# Target density for SiC (wurtzite): search over biaxial strain in the (0001) plane

For SiC (wurtzite), the biaxial strain in the (0001) plane giving a density of 3.257 g/cm³ within 0.006 g/cm³ is located by calculations with LDA in ABINIT. Runs can be performed at -1, -0.5, 0, +0.5 and +1 %, and at no other setting.

The search starts at 0 %, with a result of 3.289 g/cm³. It is known that stretching a crystal usually lowers its density. As the value was too high, the search moved to +0.5 %, and the result was 3.259 g/cm³. The deviation from the target is within the tolerance. The search therefore ends.